## Picking out one of the crystals of three elements by its minimum direct gap

Our goal is a minimum direct gap of 1.35 eV, within 0.10 eV, among 13 crystals of three elements. We compute the minimum direct gap of one candidate after another with HSEsol in VASP. The calculations start from crystal structures that HSE06 has already relaxed.

Below we list the mean atomic mass of the candidates, known beforehand.

| candidate | mean atomic mass (u) |
|---|---|
| Sr2HfSe4 (I4/mmm) | 95.66 |
| Mg6SeS5 (P-62m) | 32.09 |
| ZrGeO3 (cubic perovskite) | 42.37 |
| GeSiO3 (cubic perovskite) | 29.74 |
| ZnSiAs2 (I-42d) | 60.83 |
| Si3GeC2 (Cmc2_1) | 30.15 |
| V2Zn2O7 (C2/m) | 31.33 |
| Ba2HfSe4 (I4/mmm) | 109.86 |
| ZnMoO4 (P2/c) | 37.55 |
| Sr5TeSe4 (I4/m) | 88.16 |
| AgInTe2 (I-42d) | 119.47 |
| InBiO3 (Cm) | 74.36 |
| Ca2HfSe4 (I4/mmm) | 82.08 |

Earlier results on crystals of three elements point to a trend: where the mean atomic mass is higher, the minimum direct gap is mostly smaller. This trend guides the choice. The first candidate is InBiO3. It gives 4.52 eV. That is too high, so we turn to a crystal with a higher mean atomic mass: AgInTe2, with 119.47 u. It gives 0.87 eV. We fit a straight line to the last two results and read off a mean atomic mass of about 113.54 u. Next is Ba2HfSe4, whose mean atomic mass of 109.86 u is closest. It gives 1.28 eV. That value matches the target, 1.35 eV, and the search ends after three runs.